Task for NbN (NiAs type): tune the strain along [0001] under uniaxial stress until the maximum zone-centre phonon frequency without LO shift hits 641 cm⁻¹, within 2 cm⁻¹. All runs use PBEsol in Quantum ESPRESSO 7.5. The only settings we can calculate are 0, +1, +2 and +3 %.

At 0 % the calculation returns 662 cm⁻¹.

The first run sits at an end of the available settings and comes out too high. That leaves settings on one side only. Next is +2 %, which gives 641 cm⁻¹. This is within the tolerance, so the search stops here.